Which of 12 crystals that contain aluminium has a density of 11.1 g/cm³, to within 0.3 g/cm³? I answer it with MACE-MPA-0 in MACE, one candidate after another.

The mean atomic mass is known for all candidates, as listed below.

| candidate | structure | mean atomic mass (u) |
|---|---|---|
| Al3NiPtIr | P4mm | 87.82 |
| Al3AsN2 | Cmc2_1 | 30.65 |
| Ti3AlO6 | R3 | 26.66 |
| Hf4AlNi4Sn | P4/m | 109.44 |
| TiAl8Au3 | C222 | 71.22 |
| Al5Cu | Amm2 | 33.08 |
| AlGaInSb2As | C222 | 88.33 |
| BaZrAl4Ge4 | P2/m | 62.70 |
| TiNbAl4 | Amm2 | 41.45 |
| Al2Ga3SbAs3N3 | P31m | 54.31 |
| Sc5AlN6 | P2/m | 27.98 |
| AlB2Sb3 | Imm2 | 68.98 |

For crystals that contain aluminium, earlier results show the mean atomic mass and the density mostly rising together. I use this to pick the next candidate.

Sc5AlN6 goes first, at 4.2 g/cm³.

The result falls short, so a crystal with a higher mean atomic mass comes next. For Hf4AlNi4Sn (109.44 u) I get 11.0 g/cm³.

That is within the tolerance, so this is the crystal the search was for.